# How the pressure is chosen to give SiGe (P3m1) a wanted minimum direct gap

For SiGe (P3m1), a minimum direct gap of 0.809 eV is wanted, with a tolerance of 0.007 eV. The pressure is changed from run to run, and the minimum direct gap is calculated each time with LDA (VWN) in FLEUR. The crystal structures used here had been relaxed beforehand with a different method, PBEsol. Runs are restricted to a fixed set of settings, namely 0, 1, 2 and 3 GPa.

The first run is made at 0 GPa, and a value of 0.661 eV is obtained. The first run was made at an end of the range, and the value obtained was too low. Only the settings on one side therefore remain, so 1 GPa is tried next. It gives 0.712 eV. By a linear estimate through the last two points, about 2.9 GPa would be needed. The run is therefore made at 3 GPa, the nearest available setting, and gives 0.804 eV. This is within the tolerance, so the search is complete.